Here we're looking for the biaxial strain in the (001) plane that gives ZrHf4C2N3 (Imm2) a density of 11.930 g/cm³, within 0.020 g/cm³. The calculations are done with PBE in VASP 6.6.1. We can only run it at -1, -0.5, 0, +0.5 and +1 %, so those are the settings to pick from.

At −0.5 %, the result is 12.002 g/cm³.

So far the result is too high. The physics helps here: stretching a crystal usually lowers its density. Following that, we pick 0 %, which comes out at 11.916 g/cm³.

So we're within the tolerance, and that ends the search.

For the record, interpolation between the runs puts exactly 11.930 g/cm³ at about −0.081 %.